A search over the share of Ni replaced by Cu for the lattice parameter a of Ni (fcc)

The lattice parameter a of Ni (fcc) depends on the share of Ni replaced by Cu, and the task is to find the setting at which it equals 3.632 Å within 0.006 Å. All calculations use PBE in VASP. Runs can be carried out only at 0, 25, 50, 75 and 100 %, so the answer has to be found among these settings.

The initial run is made at 50 % and gives 3.569 Å. The value lies below the target. Since one run alone does not indicate the direction to take, a second calculation is done at 25 %, which gives 3.543 Å. The change was in the wrong direction. Reversing it, a calculation at 75 % gives 3.598 Å. The last step went in the right direction but not far enough, so the next run is made further on, at 100 %. It gives 3.633 Å. With this result the target of 3.632 Å is met within the tolerance, and the search ends.